The task is to find the pressure at which Ca2PI (R-3m) has a minimum direct gap of 1.762 eV, to within 0.020 eV. The minimum direct gap is calculated with optB88-vdW in CP2K. The available settings are 0, 2, 4 and 8 GPa, and no other values can be run.

At 0 GPa, the first calculation gives 1.969 eV. Next comes 2 GPa, which gives 1.863 eV. It is chosen because the first run, made at the extreme setting, gave a value that was too high, so only settings on the opposite side are left to try.

A linear estimate based on the last two runs gives about 3.9 GPa. Running at the nearest setting, 4 GPa, yields 1.763 eV. This is within the tolerance of the target, so the search ends here.